The aim is to find, among 11 crystals of three elements, one with a bulk modulus of 35.19 GPa within 7.00 GPa. Candidates are calculated one by one using PBEsol in VASP. The candidates and their mean nearest-neighbour distance, as found in earlier calculations, are as follows.

| candidate | structure | mean nearest-neighbour distance (Å) |
|---|---|---|
| BeHg2Te3 | P3m1 | 2.6242 |
| Cd4S3O | Pm-3m | 2.6315 |
| NbTeF2 | P4/mmm | 2.1884 |
| NbCo4Mo | F-43m | 2.4576 |
| Pd2NCl | P-4m2 | 2.1121 |
| NaCdP | P6_3mc | 2.6338 |
| Sc2TiB6 | R-3m | 1.9935 |
| SiSn3C4 | P-43m | 2.0181 |
| Li2BrCl | P4/mmm | 2.6205 |
| AlIn3N4 | P-43m | 2.0071 |
| Ga6As5P | P3m1 | 2.4241 |

In earlier results for crystals of three elements, crystals whose mean nearest-neighbour distance is larger mostly have a bulk modulus that is lower. This trend steers the search.

1. We begin with NbTeF2, which gives 92.29 GPa.
2. Too high. The next choice is Ga6As5P, whose mean nearest-neighbour distance of 2.4241 Å is larger, and it yields 72.12 GPa.
3. Since the value is too high, Li2BrCl is tried next because of its larger mean nearest-neighbour distance of 2.6205 Å. Its result is 31.80 GPa.

With 31.80 GPa, Li2BrCl is within tolerance of the target. In total, three runs were needed.